The question is which shear strain between [110] and [001] gives Sc4ZnCdO8 (F-43m) a band gap of 2.99 eV, to within 0.01 eV, and it is answered by PBEsol calculations in SIESTA 5.4.2. Here the available settings are 0, +1.5, +3 and +4.5 %, and results exist for no others.

Starting at 0 %, the result is 3.06 eV.
We started at one end of the available settings, and the value there is too high. Only the settings on the opposite side can help, so the next run uses +1.5 % and yields 3.03 eV.
On a straight line through the last two points, the target lies at about +3.5 %. The closest setting we can use is +3 %, and there the result is 2.99 eV.
This is within the tolerance, so the search ends here after three runs.